We search 10 crystals that contain selenium for a crystal with an electronic permittivity of 5.9, accepting deviations up to 0.1. Each candidate is calculated separately with r2SCAN+D3(BJ) in the unnamed code. The geometries entering the calculations had been obtained earlier by relaxation with r2SCAN.

Values of the band gap from earlier calculations are available for all candidates and are listed below.

<table>
<tr><th>candidate</th><th>band gap (eV)</th></tr>
<tr><td>GaAuSiSe4 (I-4)</td><td>1.5</td></tr>
<tr><td>Zn2BeSe2S (P3m1)</td><td>2.5</td></tr>
<tr><td>Zn2CdSe2S (P3m1)</td><td>1.7</td></tr>
<tr><td>Th4Se3SO4 (I4mm)</td><td>1.3</td></tr>
<tr><td>MgSe (wurtzite)</td><td>3.4</td></tr>
<tr><td>LiGaSiSe4 (I-4)</td><td>3.1</td></tr>
<tr><td>CaMgSe2 (C2/m)</td><td>2.7</td></tr>
<tr><td>GaAgSiSe4 (I-4)</td><td>2.1</td></tr>
<tr><td>GaCuSiSe4 (I-4)</td><td>1.9</td></tr>
<tr><td>Th4SeS3O4 (I4mm)</td><td>1.5</td></tr>
</table>

Earlier results for crystals that contain selenium show that those with a larger band gap mostly have a lower electronic permittivity, and this guides the choice of the next candidate.

The calculation for GaAgSiSe4, the first candidate, yields 6.5.

This is too high, so the next candidate should have a larger band gap. We choose Zn2BeSe2S, whose band gap is 2.5 eV, and obtain 5.8.

This crystal thus meets the target within the tolerance, which concludes the search after two runs.